**Screening crystals that contain oxygen for a target longitudinal speed of sound**

Target: a longitudinal speed of sound of 5.17 km/s, within 0.10 km/s, among 11 crystals that contain oxygen. Candidates are run one by one with MACE-MPA-0 in MACE 0.3.16. Already available for all candidates is the mean atomic mass:

| candidate | mean atomic mass (u) |
|---|---|
| BaYAg2O5 (P4/mmm) | 58.00 |
| GdV2BiO8 (I-4m2) | 49.68 |
| Mg3ZnO4 (Pm-3m) | 25.29 |
| HfSO (P2_13) | 75.52 |
| Hf2TeSO2 (P2_1) | 91.44 |
| VSnO4 (P-42_1m) | 38.94 |
| CdSiO3 (R-3c) | 37.70 |
| Ta3NbAl4O16 (Immm) | 41.65 |
| NaSr2BrO6 (Fm-3m) | 37.41 |
| BaO2 (I4/mmm) | 56.44 |
| NaAg7O4 (R-3m) | 70.17 |

Among crystals that contain oxygen, a higher mean atomic mass has mostly gone with a lower longitudinal speed of sound in earlier results, and the choice follows this.

Calculated first, NaSr2BrO6 has a longitudinal speed of sound of 5.74 km/s.

Too high, so next is Ta3NbAl4O16, with its higher mean atomic mass (41.65 u). It comes out at 7.29 km/s.

Ta3NbAl4O16 goes the wrong way despite its mean atomic mass. Other factors count too, and the search continues. Since the result is above the target, a crystal with a higher mean atomic mass comes next. NaAg7O4, at 70.17 u, gives 3.05 km/s.

A straight line through the last two results puts the target at a mean atomic mass of about 55.91 u. Of those left, BaO2 comes nearest (56.44 u) and gives 5.03 km/s.

That is too low, so a crystal with a lower mean atomic mass is next: GdV2BiO8, at 49.68 u. It gives 5.25 km/s.

This crystal is the one looked for, found after five runs.